At what share of Pd replaced by Pt does the lattice parameter a of PdTe2 (CdI2 type) reach 4.0819 Å within 0.0020 Å? Runs with PET-OMAD-S in UPET settle this. Calculations are available only at 0, 33.3, 66.7 and 100 %, so the answer must be chosen from these settings.

In the first run, at 33.3 %, the value obtained is 4.0883 Å.

The result lies above the target, but one run cannot tell which way the setting should move. A run at 100 % gives 4.0445 Å.

Since the runs at 33.3 % and 100 % bracket the target, 66.7 % is tried next and gives 4.0780 Å.

Between the neighbouring settings 33.3 % and 66.7 % the result crosses 4.0819 Å, but no available setting lands within the tolerance. The closest is 66.7 %, at 4.0780 Å. A linear estimate puts the crossing at about 54 %.